Runs with SevenNet-l3i5+D3(BJ) in SevenNet are used to find the biaxial strain in the (100) plane at which AlGaAsP (Pmm2) reaches a density of 3.874 g/cm³. A deviation of up to 0.007 g/cm³ is accepted. The settings available for runs are 0, +0.75, +1.5 and +2.25 %, and no others.

We start at +2.25 %. The result is 3.825 g/cm³.

The current value is too low. The next setting follows from physics, because stretching a crystal usually lowers its density. We choose +1.5 %. It yields 3.861 g/cm³.

The direction was right, the step too short. So we continue to +0.75 %. The result is 3.897 g/cm³.

Between +0.75 % and +1.5 % the result passes the target of 3.874 g/cm³. Still, neither setting comes within the tolerance. We report +1.5 %, with 3.861 g/cm³, as the closest. The target would be reached at about +1.23 % on a straight line between them.